## Strain along [001] under uniaxial stress required for a target volume per atom in In7Pd3 (Im-3m)

Sought: the strain along [001] under uniaxial stress that gives In7Pd3 (Im-3m) a volume per atom of 22.395 Å³ ± 0.020 Å³. Method: MACE-MPA-0. Program: MACE. Calculations are available only at -1.2, 0, +1.2 and +2.4 %.

The first run, at 0 %, gives 22.152 Å³.

The result is too low. The next setting, +2.4 %, was taken on the side indicated by the fact that stretching a crystal usually gives it more volume. It gave 22.388 Å³.

This meets the target within the tolerance. No further runs were made.